**Target transverse strain for Zn2As3I (C2/c): search over strain along [010] under uniaxial stress**

At which strain along [010] under uniaxial stress does the transverse strain of Zn2As3I (C2/c) reach 0.311 %, within 0.040 %? We answer this with PBE+D3 calculations in CP2K. The available runs cover -1.5, -0.75, +0.75 and +1.5 % and no other settings.

Starting from −1.5 %, the calculation returns 0.413 %.
Setting −0.75 % is tried next and gives 0.194 %. The choice follows from the last result being too high, since a crystal that is stretched in one direction usually shrinks across it.
No setting meets the tolerance. The target of 0.311 % lies between the results for −1.5 % and −0.75 %, which are neighbouring settings, but neither is close enough. The nearer one is −1.5 %, with 0.413 %. A straight line between the two results reaches the target at about −1.15 %.